Target: a substitution energy of 0.18 eV, within 0.04 eV, for one of 12 cadmium-doped crystals that contain arsenic. Calculations are done one at a time with MACE-MPA-0 in MACE 0.3.16.

Known change in volume per atom values for the candidates, from earlier calculations:

| candidate | crystal structure | defect | change in volume (%) |
|---|---|---|---|
| Ga6Sb2AsP3 | C2 | Cd-doped, cell of 36 atoms | 1.023 |
| AlAs | zinc blende | Cd-doped, cell of 54 atoms | 1.277 |
| Ga2InSb2As | I-4m2 | Cd-doped, cell of 30 atoms | -0.242 |
| Al3As2P | Imm2 | Cd-doped, cell of 30 atoms | 2.263 |
| Ga2In2SbAs3 | Pm | Cd-doped, cell of 32 atoms | -0.196 |
| Al3Ga4As7 | R3m | Cd-doped, cell of 42 atoms | 1.542 |
| Al2AsP | P-4m2 | Cd-doped, cell of 32 atoms | 1.997 |
| Ga2In3As2P3 | R3m | Cd-doped, cell of 30 atoms | -0.018 |
| Al3In2AsP4 | Imm2 | Cd-doped, cell of 30 atoms | 0.114 |
| ZnSiAs2 | I-42d | Cd-doped, cell of 32 atoms | 1.421 |
| Ga3In2As5 | R3m | Cd-doped, cell of 30 atoms | 0.089 |
| Ti2GaAs3 | P-6m2 | Cd-doped, cell of 24 atoms | 1.386 |

Choice of candidate uses a trend from earlier results: among cadmium-doped crystals that contain arsenic, those with a larger change in volume per atom mostly have a higher substitution energy.

First candidate: Cd-doped AlAs, with a substitution energy of 1.21 eV. To bring the value down, Cd-doped Ga2InSb2As is chosen (change in volume per atom -0.242 %, smaller). Result: 0.16 eV. It meets the target of 0.18 eV. This is the crystal sought.